For Ni2PdPtSi4 (Pm), an in-plane stress of 2.75 GPa is wanted, within 0.50 GPa. The biaxial strain in the (100) plane that gives it is found from PBE calculations in CP2K. Calculations can be carried out at -2, -1, +1 and +2 %, and at no other settings.

The first run is made at -2 %. It gives -5.17 GPa. The present value is too low. The side to search is set by a known relation: more stretching needs more tensile stress. Accordingly +1 % is used. It yields 2.65 GPa. The result is close enough to 2.75 GPa, and the search is complete.